The task is to find the share of Mo replaced by Ta at which the Young's modulus of Mo (bcc) reaches 249 GPa, within 8 GPa. PET-OMAD-S calculations in UPET 0.3.1 provide the answer. The available runs cover 0, 25, 50, 75 and 100 % and no settings in between.

A first calculation at 75 % returns 98 GPa.
Too low. Since one point does not fix the direction, a second run at 100 % follows and yields 74 GPa.
The last step goes the wrong way, so the next run moves to the other side, 50 %. It gives 147 GPa.
The direction is right and the step too small. A run further on, at 0 %, yields 248 GPa.
The target is met at 0 %, where the value is 248 GPa. The search uses four runs.